### Selecting a crystal from the crystals that contain iron by its net spin moment per atom

We sought which of 12 crystals that contain iron has a net spin moment per atom of 1.14 μB, within 0.06 μB, calculating the net spin moment per atom one candidate at a time with LDA in SIESTA. All calculations were carried out on structures that had been relaxed beforehand using PBEsol.

For each candidate, the table below gives the density of states near the Fermi level obtained in earlier calculations.

| candidate | DOS within 0.2 eV of the Fermi level (states/eV per atom) |
|---|---|
| MnFeNi5Pd (P4/mmm) | 0.8 |
| MnFe3Co2 (P-3m1) | 1.1 |
| Sr2FeNiO6 (Fm-3m) | 0.5 |
| NbFePb2O6 (P4/mmm) | 0.3 |
| Fe4Co2NiPd (P4mm) | 1.0 |
| FePb2N2 (I4/mmm) | 0.7 |
| Fe2Ni2PdPt3 (Pmm2) | 1.0 |
| NbFeCoSi (F-43m) | 0.4 |
| Mg2TaFeO6 (Fm-3m) | 0.3 |
| BiFeO3 (R3c) | 0.6 |
| Fe2Co3Ni2Pt (Pmmm) | 0.8 |
| MnAl2FeSn2 (P-4m2) | 0.8 |

Among crystals that contain iron, a higher density of states near the Fermi level has mostly gone with a larger net spin moment per atom in earlier results, and the choice of candidates is guided by this. The search starts with FePb2N2, which yields a net spin moment per atom of 0.64 μB. Since the result falls short of the target, we moved to a higher density of states near the Fermi level and calculated Fe4Co2NiPd (1.0 states/eV per atom), obtaining 1.90 μB. With the result above the target, we turned to MnFeNi5Pd, whose density of states near the Fermi level of 0.8 states/eV per atom is lower, and found 1.14 μB. As this value agrees with 1.14 μB within the tolerance, this is the crystal sought, and the search ends here.